At what strain along [100] under uniaxial stress does the uniaxial stress of AlBP2 (P-4m2) reach 1.81 GPa, within 0.40 GPa? Calculations with PBE+D3 in VASP answer this. Only a limited set of settings is available. It consists of -2, -1, +1 and +2 %.

The search begins at +2 %, with a result of 3.77 GPa.

We know that more stretching needs more tensile stress. The current value is too high. This points to +1 % as the next setting. The result is 1.95 GPa.

Close enough. The target of 1.81 GPa is reached, and the search ends after two runs.